Matching a chosen formation energy within a set of crystals that contain zirconium

The question here is which of 12 crystals that contain zirconium has a formation energy of −0.545 eV/atom, within 0.100 eV/atom. We calculate the formation energy one candidate at a time, with revPBE in SIESTA. Here is the volume per atom for each candidate, as found in earlier calculations.

| candidate | structure | volume per atom (Å³) |
|---|---|---|
| ZrHfN2 | P3m1 | 12.1 |
| ZrTi3N4 | Cmmm | 10.5 |
| ZrCu | R-3m | 18.4 |
| ZrNbSi4 | Amm2 | 16.2 |
| Zr2GeSn | P3m1 | 24.9 |
| Zr3Ti2N5 | Immm | 11.4 |
| Sr2ZrTiO6 | P4/mmm | 13.6 |
| ZrHf3O8 | P-43m | 11.4 |
| Zr3Ti4MoSi8 | Pmm2 | 16.4 |
| ZrMoO5 | Pm | 14.3 |
| ZrGeO4 | Cmmm | 11.8 |
| ZrWN2 | R-3m | 11.3 |

Previous results for crystals that contain zirconium show formation energy mostly increasing with volume per atom, so the candidates are chosen with that in mind.

We start with ZrWN2, which gives −0.826 eV/atom.

The result is below the target. Next is ZrHfN2, whose volume per atom is larger at 12.1 Å³, and it comes out at −1.770 eV/atom.

The rule of thumb did not hold for ZrHfN2, whose result moved away from the target. So volume per atom alone does not decide it. We need to go up, so we try Zr3Ti4MoSi8, whose volume per atom of 16.4 Å³ is larger. The calculation gives −0.443 eV/atom.

The last two results, joined by a straight line, point to a volume per atom near 16.1 Å³. Running ZrNbSi4, whose volume per atom of 16.2 Å³ is the nearest among those left, gives −0.495 eV/atom.

Since the value is within the tolerance, this is the crystal the search was meant to find.